## Identifying a crystal with a prescribed volume per atom among crystals that contain lead

Among 15 crystals that contain lead, one with a volume per atom of 31.903 Å³ within 0.500 Å³ is sought. Candidates are calculated one after the other with PBE using Quantum ESPRESSO.

Each candidate is listed below together with its mean atomic mass, which is already known.

```
candidate	structure	mean atomic mass (u)
Ba2SrSn4PbO12	I4/mmm	62
SiGePb2C4	P3m1	70
NbAlPb2O6	P4/mmm	63
Ba2SnPbO6	I4/m	70
Cu2PbPN	P4/mmm	76
Mn2Al2GaPb	P4mm	73
BaSn2PbO6	I-42m	68
K2Na2Pb2PN3	Fmm2	61
ZrHfPb2O6	I4mm	78
Ge3PbSe2S2	Imm2	81
Si4SnPbC4	Imm2	49
Ge2SnPb	P3m1	118
CdSnPbS3	Pm	89
MgMoPb2O6	Fm-3m	63
SrRu2PbO6	I-42m	59
```

The choice of candidates draws on earlier results for crystals that contain lead, which indicate that a higher mean atomic mass mostly goes together with a larger volume per atom.

The search begins with CdSnPbS3, for which the calculation gives 25.351 Å³. To raise the result, a candidate with a higher mean atomic mass is selected, namely Ge2SnPb (118 u). It yields 31.652 Å³. This crystal is therefore the one that was sought, and the search ends after two runs.